At which pressure the volume per atom of NbSe2F (Amm2) comes to 25.491 Å³, within 0.200 Å³, is settled here by calculations with PBEsol in VASP. Only the settings 0, 2, 4, 6 and 8 GPa were available for the runs.

At 0 GPa, the first run yields 26.634 Å³.

It is known that pressure lowers the volume per atom. With the present value too high, the next run therefore uses 2 GPa, which yields 25.361 Å³.

With this value inside the tolerance, the search is complete after two runs.

Between the runs, interpolation places exactly 25.491 Å³ at about 1.80 GPa.